This search targets a transverse strain of 0.679 %, within 0.060 %, for ScIn3O6 (P-3m1), varying the strain along [11-20] under uniaxial stress. All runs use SevenNet-0+D3(BJ) in SevenNet. Runs can be performed at -1.6, -0.8, +0.8 and +1.6 %, and at no other setting.

The search starts at +0.8 %, with a result of −0.321 %.

It is known that a crystal that is stretched in one direction usually shrinks across it. As the value was too low, the search moved to −1.6 %, and the result was 0.655 %. The result agrees with the target of 0.679 % within the tolerance, so no further runs were made.